We search 9 crystals that contain tin for one with a Fermi velocity of 7.49 ×10⁵ m/s to within 0.20 ×10⁵ m/s, running LAK calculations in VASP one candidate at a time. The geometries used here come from an earlier relaxation with LDA.

The table below gives the known mean atomic mass of each candidate.

| candidate | structure | mean atomic mass (u) |
|---|---|---|
| NiSnSb2 | R3m | 105 |
| AgAu2Sn | P-6m2 | 155 |
| Au3Sn | P-6m2 | 177 |
| GeSn | P2/c | 96 |
| AuPdSn2 | P-3m1 | 135 |
| InAuSn2 | P-3m1 | 137 |
| CoNiSiSn | P4mm | 66 |
| AgAuSn2 | P-3m1 | 136 |
| PdSnSb2 | R3m | 117 |

Among crystals that contain tin, a higher mean atomic mass has mostly gone with a higher Fermi velocity in earlier results, which helps us decide what to try.

1. First up is CoNiSiSn. Its Fermi velocity is 3.63 ×10⁵ m/s.
2. The value falls short, so we look for a higher mean atomic mass. NiSnSb2 has 105 u and gives 6.01 ×10⁵ m/s.
3. The last two results, joined by a straight line, call for a mean atomic mass of about 129 u. We take AuPdSn2, the nearest remaining match at 135 u, and get 11.42 ×10⁵ m/s.
4. A linear estimate from the last two results points to a mean atomic mass near 113 u. Among those left, PdSnSb2 is closest with 117 u, and its result is 7.60 ×10⁵ m/s.

That matches the target of 7.49 ×10⁵ m/s, so this is the crystal we were looking for, found after four runs.